Using Elk 10.4.9 with LDA, we search for the pressure giving HfRh3 (Cu3Au type) a Fermi velocity of 4.55 ×10⁵ m/s, within 0.01 ×10⁵ m/s. Before these calculations, the crystal structures were relaxed with r2SCAN. Only the settings 0, 4, 8 and 12 GPa are available for runs.

The first run, at 0 GPa, gives 4.29 ×10⁵ m/s.

Starting from an extreme setting left just one direction open once the first value proved too low. Next in line is 4 GPa, which yields 4.38 ×10⁵ m/s.

From a straight line through the two latest results, the target should lie near 11.6 GPa. The closest setting, 12 GPa, gives 4.55 ×10⁵ m/s.

That is close enough to the target of 4.55 ×10⁵ m/s, and the search stops here.